Selecting among crystals that contain tellurium by their shear modulus

Using PET-MAD-S 1.6 in UPET 0.3.1, we went through 9 crystals that contain tellurium one candidate at a time, looking for one with a shear modulus of 13 GPa, within 1 GPa. The volume per atom of each candidate is known from earlier calculations and is listed below.

| candidate | structure | volume per atom (Å³) |
|---|---|---|
| Ge3TeSeS | Cm | 24.556 |
| HgGeTeS | P4/mmm | 24.668 |
| AlGa2Au3Te6 | Cm | 30.753 |
| HgCdTe2 | Pmn2_1 | 35.400 |
| Zn4Te2SeS | P3m1 | 24.773 |
| Pb4Te2SeS | P2/m | 31.571 |
| Be6Te5S | Cm | 21.094 |
| Ge3SnTe4 | C2/m | 28.099 |
| MgZn4Te3Se2 | I-4m2 | 26.894 |

In earlier results for crystals that contain tellurium, candidates with a larger volume per atom mostly had a lower shear modulus, so we let the volume per atom steer the search. For Pb4Te2SeS, the first candidate, we obtain 22 GPa. Being above the target, this calls for a candidate with a larger volume per atom. HgCdTe2, at 35.400 Å³, gives 13 GPa. This meets the target of 13 GPa within the tolerance, so the search ends with this crystal.